# Searching films with (11-20) faces for a target ionisation energy

Here I try to find, out of 9 films with (11-20) faces, one whose ionisation energy is 4.26 eV within 0.05 eV. Each candidate is calculated separately with PBE+D3(BJ) in GPAW. The crystal structures had been relaxed with PBEsol before these calculations.

The band gap of each candidate is known from earlier calculations and is listed below.

```json
[
  {"candidate": "ZnSnBi2(11-20)", "crystal structure": "R3m", "film": "4.6 Å", "band gap (eV)": 0.4},
  {"candidate": "SrCaO2(11-20)", "crystal structure": "P-6m2", "film": "3.4 Å", "band gap (eV)": 0.6},
  {"candidate": "RbKCl2(11-20)", "crystal structure": "R-3m", "film": "11.3 Å", "band gap (eV)": 4.3},
  {"candidate": "GaInBiSb(11-20)", "crystal structure": "R3m", "film": "9.1 Å", "band gap (eV)": 0.5},
  {"candidate": "GaIn2AsN2(11-20)", "crystal structure": "P3m1", "film": "3.6 Å", "band gap (eV)": 1.6},
  {"candidate": "Al2TeC(11-20)", "crystal structure": "R3m", "film": "12.7 Å", "band gap (eV)": 0.4},
  {"candidate": "GaInP2(11-20)", "crystal structure": "R3m", "film": "8.0 Å", "band gap (eV)": 1.4},
  {"candidate": "Cd2AsCl(11-20)", "crystal structure": "R3m", "film": "4.4 Å", "band gap (eV)": 1.9},
  {"candidate": "BaPbH6(11-20)", "crystal structure": "R-3m", "film": "10.9 Å", "band gap (eV)": 0.3}
]
```

In earlier results for films with (11-20) faces, the ionisation energy mostly rises with the band gap, so a larger band gap points to a higher ionisation energy. I picked candidates on that basis.

I start with GaInBiSb(11-20), whose ionisation energy comes out at 4.33 eV. The result is too high. I move to a smaller band gap and try ZnSnBi2(11-20) (0.4 eV), which gives 4.24 eV. It matches the target of 4.26 eV, so the search ends with this crystal.